Among 11 films that contain silicon, one is sought whose density of states near the Fermi level equals 1.1 states/eV per atom to within 0.1 states/eV per atom. Candidates are calculated in turn with r2SCAN, using the unnamed code.

The mean nearest-neighbour distance of each candidate, known from earlier calculations, is listed in the table below.

| candidate | crystal structure | film | mean nearest-neighbour distance (Å) |
|---|---|---|---|
| Zr2SiC(010) | Pmc2_1 | 5.0 Å | 2.33 |
| TiSi(010) | Pnma | 9.1 Å | 2.45 |
| Pd2SiGe(010) | Pmc2_1 | 18.8 Å | 2.45 |
| Hf4Nb2Si3(100) | – | 10 Å, Nb at the surface | 2.67 |
| TiSi2(001) | Fddd | 12.7 Å | 2.50 |
| NiPtSi2(010) | Pmc2_1 | 22.9 Å | 2.32 |
| Si3C(11-20) | R3m | 10.2 Å | 1.99 |
| Zr3PtRuW2Si2(010) | – | 12 Å, Pt at the surface | 2.59 |
| TiNi8Si2Ge(010) | – | 10 Å, Ti at the surface | 2.30 |
| Th3Si2(101) | P4/mbm | 5.4 Å | 2.77 |
| ZrSi2(001) | Cmcm | 9.2 Å | 2.53 |

The selection is guided by a trend found earlier for films that contain silicon: those with a larger mean nearest-neighbour distance tend to have a higher density of states near the Fermi level. TiNi8Si2Ge(010) is calculated first and gives 0.6 states/eV per atom. Since the value is too low, Hf4Nb2Si3(100) is calculated next, its mean nearest-neighbour distance (2.67 Å) being larger. The result is 0.9 states/eV per atom. The value lies below the target. The search therefore turns to Th3Si2(101), whose mean nearest-neighbour distance of 2.77 Å is larger, and obtains 1.1 states/eV per atom. The search thus ends with this crystal, whose value matches the target of 1.1 states/eV per atom within the tolerance.